We sought the biaxial strain in the (001) plane at which the mean nearest-neighbour distance of TaAl5CuMo (P4/mmm) reaches 2.59 Å, within 0.01 Å, using r2SCAN calculations in VASP 6.6.1. Runs can be performed at -3, -2, -1 and 0 %, and at no other setting.

We started at 0 % and obtained 2.68 Å. So far the result is too high. It is known that stretching a crystal usually moves its atoms apart. The search therefore moves to -1 %. There the value is 2.65 Å. The last two runs define a straight line that meets the target at roughly -3.0 %. The nearest setting we could use was -3 %, and it gave 2.60 Å. This meets the tolerance. In total, the search required three runs.

All runs are collected in the following table in chronological order.

\begin{tabular}{lr}
\hline
strain (\%) & mean nearest-neighbour distance (Å) \\
\hline
0 & 2.68 \\
-1 & 2.65 \\
-3 & 2.60 \\
\hline
\end{tabular}